We look for the biaxial strain in the (001) plane that brings the volume per atom of Cu2ZnSnS4 (I-42m) to 20.68 Å³, allowing a tolerance of 0.02 Å³. The calculations use PBE in CP2K. Calculations are available only at -0.8, 0, +0.8 and +1.6 %, so the answer has to be one of these settings.

Starting at +1.6 %, we find 20.93 Å³. +0.8 % is the next choice: the value is too high, and stretching a crystal usually gives it more volume. It yields 20.80 Å³. A linear estimate based on the last two results gives about +0.06 %. The closest setting available is 0 %, and there the result is 20.67 Å³. This lies within the tolerance, so 20.68 Å³ counts as reached after three runs in total.

The following table summarises each run in turn, from first to last.

\begin{tabular}{lr}
\hline
strain (\%) & volume per atom (Å³) \\
\hline
1.6 & 20.93 \\
0.8 & 20.80 \\
0 & 20.67 \\
\hline
\end{tabular}